The share of Ga replaced by Al at which the formation energy of ZnGa4CdO8 (F-43m) equals -2.056 eV/atom, to within 0.040 eV/atom, is found by calculations in SIESTA 5.4.2 with LDA. Runs can be carried out at 0, 25, 50, 75 and 100 % and at no other setting.

The first run, at 25 %, gives -2.293 eV/atom. This is too low. One run does not show which way to go, so a second run is made at 50 %. It gives -2.511 eV/atom. The step was in the wrong direction. At 0 %, on the other side, the value is -2.079 eV/atom. The tolerance is met, so no further run is needed.

For reference, the runs are tabulated here in the order in which they were carried out.

| share replaced (%) | formation energy (eV/atom) |
|---|---|
| 25 | -2.293 |
| 50 | -2.511 |
| 0 | -2.079 |